Among 13 crystals that contain hafnium, one is sought whose mean nearest-neighbour distance equals 1.96 Å to within 0.03 Å. Candidates are calculated one by one with MACE-MPA-0 in MACE 0.3.16. The mean atomic mass of each candidate is already known and is listed below.

| candidate | structure | mean atomic mass (u) |
|---|---|---|
| HfTi2MoO8 | P422 | 41.51 |
| Zr2Hf2SnS10 | R-3m | 65.25 |
| NaHf2SbO6 | I-42m | 59.77 |
| Hf2VCN2 | I4mm | 74.66 |
| HfCu | CsCl type | 121.02 |
| Hf3TiS8 | P-4m2 | 69.98 |
| ZrHfC2 | Pmmn | 73.43 |
| HfSi2Ge3N8 | Pm | 40.33 |
| HfCu | WC type | 121.02 |
| HfTi3Si2Ge2 | Pm | 65.44 |
| HfNbW2C4 | Pmm2 | 85.89 |
| ZrHf2SiSe8 | Cm | 92.34 |
| HfAl2GeO6 | P4/mmm | 40.11 |

Among crystals that contain hafnium, a higher mean atomic mass has mostly gone with a larger mean nearest-neighbour distance in earlier results. The choice of candidates follows this.

For the first candidate, HfTi3Si2Ge2, the calculated mean nearest-neighbour distance is 2.53 Å. The result exceeds the target. The next candidate should have a lower mean atomic mass, and HfAl2GeO6, at 40.11 u, is chosen. It yields 1.98 Å. This is the crystal sought. The search ends after two runs.